Which of the bismuth-doped crystals has the wanted substitution energy?

Which crystal has a substitution energy of 3.06 eV, within 0.20 eV? There are 12 bismuth-doped crystals to choose from. We calculate the substitution energy for one at a time, with PET-MAD-S 1.6 in UPET. Start with what is known. Earlier calculations give the following distances to the site's neighbours for the candidates.

| candidate | crystal structure | defect | mean distance to neighbours (Å) |
|---|---|---|---|
| In2TeC | R3m | Bi-doped, cell of 28 atoms | 2.89 |
| SiGe3Sn2 | P3m1 | Bi-doped, cell of 36 atoms | 2.78 |
| Si2GeC | P3m1 | Bi-doped, cell of 36 atoms | 2.52 |
| Ge3TeSeS | Cm | Bi-doped, −1.5% biaxial strain in the (11-20) plane, cell of 24 atoms | 3.01 |
| Cu3AuSn4 | P2/m | Bi-doped, cell of 32 atoms | 2.83 |
| ZnHg3Te4 | P-43m | Bi-doped, cell of 32 atoms | 2.78 |
| CdPbS2 | R-3m | Bi-doped, cell of 28 atoms | 2.86 |
| BeGeAs2 | R3m | Bi-doped, cell of 28 atoms | 2.73 |
| Mo3Si | Pm-3n | Bi-doped, cell of 32 atoms | 2.85 |
| TaNb2CN2 | P3m1 | Bi-doped, cell of 24 atoms | 2.42 |
| TaSiC2 | P6_3mc | Bi-doped, cell of 32 atoms | 2.27 |
| Ag2HgSnTe2Se2 | Fmm2 | Bi-doped, cell of 32 atoms | 2.95 |

What do earlier results tell us? For bismuth-doped crystals, the substitution energy is mostly lower when the distance to the site's neighbours is larger. We pick candidates with this in mind.

First we calculate Bi-doped Ge3TeSeS. This gives 0.22 eV. We are too low. A crystal with a smaller distance to the site's neighbours should help. Bi-doped BeGeAs2 has 2.73 Å and gives 1.47 eV. By a linear estimate, the target needs a distance to the site's neighbours of about 2.37 Å. The nearest crystal left is Bi-doped TaNb2CN2, with 2.42 Å. Its value is 6.88 eV. The value is above the target. The next candidate should have a larger distance to the site's neighbours. We take Bi-doped Si2GeC, whose distance to the site's neighbours is 2.52 Å. The result is 2.87 eV. This is the crystal sought. We found it after four runs.